Question: which of 10 crystals that contain tellurium has a density of 5.2 g/cm³, within 0.1 g/cm³? We calculate the density with SevenNet-l3i5 in SevenNet, one candidate at a time.

For each candidate we already have the mean atomic mass:

| candidate | mean atomic mass (u) |
|---|---|
| Zn5HgTe6 (P3m1) | 108 |
| Li3SbTe3S (R3m) | 70 |
| MgAg2GeTe4 (I-42m) | 103 |
| MgCdTe2 (P3m1) | 98 |
| La2TeO2 (I4/mmm) | 87 |
| SnPbTe2 (P4/mmm) | 145 |
| AgSbTeSe (I-4m2) | 109 |
| LaTe (rock salt) | 133 |
| MnZnTeO (P3m1) | 66 |
| Cd8Te3Se3S2 (Pmm2) | 99 |

Among crystals that contain tellurium, a higher mean atomic mass has mostly gone with a higher density in earlier results, so the search uses that. We start with SnPbTe2, which gives 7.0 g/cm³. Too high, so we go to a lower mean atomic mass: Zn5HgTe6 (108 u), which gives 5.8 g/cm³. The last two results, on a straight line, point to a mean atomic mass of about 90 u. La2TeO2 is closest with 87 u and gives 6.4 g/cm³. The rule of thumb fails for La2TeO2: its result moves away from the target. The mean atomic mass is not the whole story, and we keep going. Since that is too high, we pick a crystal with a lower mean atomic mass, namely MnZnTeO at 66 u. It gives 5.2 g/cm³. This is the crystal that was sought, with a value matching 5.2 g/cm³.